At which strain along [010] under uniaxial stress does the minimum direct gap of MgCu2SiSe2S2 (Fmm2) reach 1.068 eV, within 0.007 eV? I answer this with SOGGA11 calculations in VASP. The crystal structures used here had been relaxed beforehand with r2SCAN. In this workflow I am limited to the settings 0, +1, +2 and +3 %.

At 0 %, the first calculation yields 1.114 eV. Because the first run, at the end of the range, gave a value that was too high, I could only move in one direction. I chose +2 % and obtained 1.022 eV.

A straight line through the last two runs reaches the target at about +1.0 %. The nearest available setting is +1 %, which gives 1.069 eV. That is within the tolerance, so the search stops here.

For reference, here are all the runs from this workflow in the order in which they were carried out.

```
strain (%)  minimum direct gap (eV)
0                             1.114
2                             1.022
1                             1.069
```